## Searching crystals of space group I4/mmm that contain antimony for a wanted volume per atom

Question: which of these 9 crystals of space group I4/mmm that contain antimony reaches a volume per atom of 20.724 Å³, within 0.500 Å³? We answer it with r2SCAN in the unnamed code, one candidate per run. The mean atomic mass of each candidate is already known. It is listed below.

\begin{tabular}{lr}
\hline
candidate & mean atomic mass (u) \\
\hline
InAg4Sn2Sb & 113.2 \\
InPd4Sn2Sb & 112.5 \\
Li3SbO4 & 25.8 \\
GaNi4Sn2Sb & 83.0 \\
Zr2Sb & 101.4 \\
Ni4Sn2BiSb & 100.4 \\
Li2PbSb2O7 & 48.0 \\
SrCaSb & 83.2 \\
Ni4AgSn2Sb & 87.7 \\
\hline
\end{tabular}

Earlier results for crystals of space group I4/mmm that contain antimony show a pattern. Those with a higher mean atomic mass mostly have a larger volume per atom. This guides our choice.

For Li3SbO4, the first candidate, the volume per atom is 9.113 Å³. Too low. We move to a higher mean atomic mass and choose GaNi4Sn2Sb, whose mean atomic mass is 83.0 u. The result is 16.940 Å³. We draw a straight line through the last two results. It points to a mean atomic mass of about 110.7 u. The closest remaining crystal is InPd4Sn2Sb (112.5 u). Its result is 20.658 Å³. So this crystal is the one we wanted. We stop.